Task: among 14 crystals of space group P3m1, find one with an elastic constant C11 of 80.43 GPa ± 20.00 GPa. Each candidate is calculated separately with PET-OMAD-S in UPET. For every candidate, the mean nearest-neighbour distance is already available from previous calculations and is listed below.

```
candidate   mean nearest-neighbour distance (Å)
Al3Ga3Sb5P                               2.5785
Si7GeC8                                  1.8926
AlBiAsP                                  2.5070
CaPb2BiAs                                3.0565
Si4PbC5                                  1.9094
Si3Ge2SnC2                               2.0787
Al2CuGeC                                 2.1671
TiTa2MoC2                                2.1403
Zr3Ta2MoC6                               2.2426
ScAl2N3                                  1.9236
ScAlB2N4                                 1.6686
CuAsS2                                   2.3004
In6AsPN4                                 2.2446
GePb5C4                                  2.3348
```

Among crystals of space group P3m1, a larger mean nearest-neighbour distance has mostly gone with a lower elastic constant C11 in earlier results, and the search uses this. The first candidate is ScAl2N3, with an elastic constant C11 of 300.75 GPa. The result is above the target. We move to a larger mean nearest-neighbour distance and take AlBiAsP (2.5070 Å), which gives 68.63 GPa. The crystal fits the target 80.43 GPa. The search is finished.